Candidates among crystals of space group F-43m for a set refractive index

The target is a refractive index of 1.948 with a tolerance of 0.100, among 12 crystals of space group F-43m. Calculations use PBEsol in Quantum ESPRESSO 7.5, one candidate at a time.

Each candidate's band gap is already available from earlier calculations, as shown here.

| candidate | band gap (eV) |
|---|---|
| CsKSiF6 | 7.2 |
| Mg4SiPbO8 | 1.7 |
| KBaZrNbO6 | 2.3 |
| CsRbNaYCl6 | 5.1 |
| BaCaZrHfO6 | 3.4 |
| CsRbLiInCl6 | 2.9 |
| MgZnAl4S8 | 2.4 |
| LiTiAlPd | 0.9 |
| CsNaYTlCl6 | 4.2 |
| HfSi4GeN8 | 3.0 |
| CsTlSnCl6 | 2.4 |
| LiHfAlPd | 0.8 |

Earlier results for crystals of space group F-43m show that those with a larger band gap mostly have a lower refractive index. This guides the choice.

We begin with CsRbNaYCl6. Its refractive index comes out as 1.669. This is too low, so the next candidate has a smaller band gap: CsNaYTlCl6, at 4.2 eV. It gives 1.776. The last two results, joined by a straight line, point to a band gap of roughly 2.8 eV. Among those left, CsRbLiInCl6 is closest at 2.9 eV, and its result is 1.776. The last result is below the target, so CsTlSnCl6 follows, whose band gap of 2.4 eV is smaller. It yields 1.864. This crystal is the one that was looked for, so the search ends after four runs.